Selection of a crystal with a target density of states near the Fermi level from films that contain scandium

The target is a density of states near the Fermi level of 0.464 states/eV per atom, within 0.050 states/eV per atom, among 14 films that contain scandium. The density of states near the Fermi level is obtained for one candidate at a time from PBE calculations in Quantum ESPRESSO. The following table lists the mean nearest-neighbour distance of the candidates, taken from earlier calculations.

| candidate | crystal structure | film | mean nearest-neighbour distance (Å) |
|---|---|---|---|
| ScN(001) | rock salt | 15.8 Å | 2.22 |
| ScP(110) | rock salt | 11.3 Å | 2.60 |
| Sc3TeSe2(110) | – | 12 Å, Te at the surface | 2.69 |
| La3ScIn2(10-10) | P-3m1 | 4.8 Å | 3.27 |
| ScTaGe4(110) | F222 | 6.7 Å | 2.59 |
| LiScBC2(110) | – | 9 Å, Li at the surface | 1.72 |
| ScHf4N5(001) | I4/m | 6.8 Å | 2.20 |
| ScNi2Si2(100) | I4/mmm | 5.7 Å | 2.36 |
| ScZr3Si4(100) | Imm2 | 7.6 Å | 2.57 |
| Sc2Hf3Cd3(0001) | – | 10 Å, Cd at the surface | 3.00 |
| ScCu(110) | CsCl type | 9.2 Å | 2.68 |
| ScMnAu4(010) | C2/m | 5.4 Å | 2.77 |
| ScBeBC2(110) | – | 9 Å, Be at the surface | 1.69 |
| LaScSi(100) | I4/mmm | 8.7 Å | 2.89 |

Among films that contain scandium, a larger mean nearest-neighbour distance has mostly gone with a higher density of states near the Fermi level in earlier results, and the search makes use of this. Starting with ScN(001), the calculation gives a density of states near the Fermi level of 0.014 states/eV per atom. This is too low, so a crystal with a larger mean nearest-neighbour distance is taken next: Sc3TeSe2(110), whose mean nearest-neighbour distance is 2.69 Å. It gives 0.595 states/eV per atom. A straight line through the last two results puts the target at a mean nearest-neighbour distance of about 2.58 Å. Of the remaining candidates, ScTaGe4(110) comes nearest (2.59 Å), and it gives 0.467 states/eV per atom. This identifies the crystal sought, after three runs.